This search concerns InAlN2 (R3m): which biaxial strain in the (0001) plane brings its density to 5.595 g/cm³, within 0.010 g/cm³? Each run is a calculation with r2SCAN in VASP 6.6.1. Only the settings -1.6, -0.8, 0, +0.8 and +1.6 % are available for runs.

At 0 %, the first calculation yields 5.455 g/cm³.

The value obtained is too low. Physically, stretching a crystal usually lowers its density. The search accordingly proceeds to -1.6 %, with a result of 5.590 g/cm³. Since this is within the tolerance, the search is closed, having taken two runs in total.